For CO2 (Pnma) I look for the pressure that brings the minimum direct gap to 7.01 eV within 0.01 eV. The runs are r2SCAN-L calculations done in VASP 6.6.1. Before these calculations I relaxed the crystal structures with a different method, HSE06+D3. The available settings are limited to 0, 1, 2 and 3 GPa. No other settings can be run.

The first run, at 0 GPa, gives 6.92 eV.

I began at an extreme setting, and the value came out too low. That leaves the settings on a single side, and of these I take 1 GPa next. The result is 7.01 eV.

With this value inside the tolerance, the search is complete after two runs.